We seek, among 13 crystals of 5 elements, a crystal with a minimum direct gap of 2.949 eV to within 0.100 eV. Each candidate is calculated in turn with LDA, using GPAW. It should be said that the structures were not relaxed in these calculations but had been relaxed beforehand with PBEsol.

For guidance we have the mean atomic mass of each candidate, which is known in advance and given in the following table.

| candidate | structure | mean atomic mass (u) |
|---|---|---|
| NaLiAsPN4 | I-4 | 23.98 |
| Na2CdSnSe3S | Cm | 68.26 |
| SrZrTiPbO6 | Pmm2 | 52.99 |
| Sc4Al2GaInN8 | Cmmm | 33.15 |
| Mg2Zn2SiGeO8 | Cm | 29.15 |
| KLiTaNbS6 | R3 | 51.23 |
| CsKInAgCl6 | P4/nmm | 60.74 |
| KPTeH2O3 | Cm | 30.96 |
| SrHfTiPbO6 | Pmm2 | 61.72 |
| Al12BiSb4AsP6 | Cm | 53.36 |
| SrHfTiPbO6 | Pmmm | 61.72 |
| BaMgAg2P2O8 | P-3m1 | 40.52 |
| BaNa2MgP2O8 | P-3m1 | 28.40 |

Earlier results for crystals of 5 elements show that those with a higher mean atomic mass mostly have a smaller minimum direct gap. This guides the choice among the candidates.

The first candidate is BaNa2MgP2O8, whose minimum direct gap comes out as 4.917 eV.

As the last result is too high, we move to KLiTaNbS6, whose mean atomic mass is higher at 51.23 u, and obtain 0.664 eV.

On a linear estimate from the last two results, the target corresponds to a mean atomic mass of roughly 38.96 u. The closest remaining candidate is BaMgAg2P2O8, at 40.52 u, which yields 2.879 eV.

This meets the target 2.949 eV within the tolerance, and the search among the crystals concludes after three runs.